**Crystals of space group Cm screened for a given band gap**

This search went through 15 crystals of space group Cm to find one with a band gap of 1.475 eV, within 0.200 eV, with the band gap obtained for each candidate in turn from HSE06 calculations in VASP. The geometries came from an earlier relaxation with PBE.

The mean atomic mass of each candidate was already known and is listed below.

```
candidate      mean atomic mass (u)
TiSiN2O                        24.0
Al4Ga3InAs2P6                  48.0
HfSiN2O                        50.1
MgZnCd6Se5S3                   78.4
MgCd5O6                        56.9
Cs2SnI3BrCl2                  101.8
GeSnS2                         63.9
ZrSiN2O                        32.7
MgZnCd2Te4                    103.1
AlGa3S6                        42.9
MgZnPb2Te4                    126.8
Sc2AlInO6                      32.8
Ge7SnPb4                      121.3
GeSnSb2Te5                    119.2
Zr2HfTiO8                      44.7
```

We used a trend seen in earlier results for crystals of space group Cm: a higher mean atomic mass mostly went with a smaller band gap. The calculation for the first candidate, ZrSiN2O, gave 4.132 eV. With the result too high, we chose Cs2SnI3BrCl2, whose mean atomic mass of 101.8 u was higher. Its calculation gave 1.579 eV. That result matched 1.475 eV within the tolerance, so the search stopped after two runs.